Search over 12 crystals that contain barium. Target band gap: 1.485 eV within 0.200 eV. Each candidate is a separate HSE06 calculation in VASP. Relaxation of the structures preceded these runs and used PBEsol.

The table lists the mean atomic mass of all candidates, known beforehand.

| candidate | mean atomic mass (u) |
|---|---|
| BaSrZrHfO6 (F-43m) | 59.07 |
| BaSrPb2O6 (Imm2) | 73.53 |
| BaLiAgGeSe4 (I-4) | 80.08 |
| Ba2SrSn3O9 (Cmmm) | 57.49 |
| BaSr2TiWO8 (R3m) | 51.71 |
| BaSrW2O8 (I-4) | 60.05 |
| Ba3In2O6 (I4/mmm) | 67.06 |
| Ba2LaPO6 (Fm-3m) | 54.05 |
| BaHfS3 (cubic perovskite) | 82.40 |
| Ba2NiWO6 (Fm-3m) | 61.32 |
| BaSrSnO4 (Cmc2_1) | 58.24 |
| BaAuAs (P6_3/mmc) | 136.41 |

Guide for this search: among crystals that contain barium, those with a higher mean atomic mass mostly have a smaller band gap. This comes from earlier results.

1. The search starts with BaSrZrHfO6, which gives 5.009 eV.
2. The result is above the target. BaLiAgGeSe4 has a higher mean atomic mass (80.08 u) and is tried next. It gives 1.528 eV.

The target was 1.485 eV. This crystal meets it. No further candidates are needed.